# Target mean nearest-neighbour distance of Hf3NbO8 (Amm2) via control of biaxial strain in the (001) plane

This search determines the biaxial strain in the (001) plane that brings the mean nearest-neighbour distance of Hf3NbO8 (Amm2) to 2.0738 Å, within 0.0010 Å. Calculations use PBE and are performed in the unnamed code. Runs are available only at the following settings: 0, +0.75, +1.5 and +2.25 %.

The first run is made at +1.5 % and gives 2.0691 Å. Because stretching a crystal usually moves its atoms apart, and the value obtained so far is too low, the search moves to +2.25 %. This run gives 2.0764 Å. No available setting meets the tolerance. The target of 2.0738 Å falls between the results for +1.5 % and +2.25 %, which are adjacent settings. Closest result: 2.0764 Å, with +2.25 %. A straight line between the two results gives the target at approximately +1.98 %.